For Co4C (Pm-3m), the share of Co replaced by Ir is sought at which the density equals 19.22 g/cm³ to within 0.60 g/cm³. The density is calculated with PBE using the unnamed plane-wave code. Calculations could be carried out only at the following settings: 0, 25, 50, 75 and 100 %.

A first calculation was made at 50 %. It gave 14.35 g/cm³. As the value is too low and the direction is not yet known, a second point was calculated at 75 %. The result was 16.97 g/cm³.

According to a linear estimate based on the last two runs, the target lies at about 96 %. The nearest possible setting is 100 %, and it gave 19.27 g/cm³. The target is thus met within the tolerance, and the search concludes.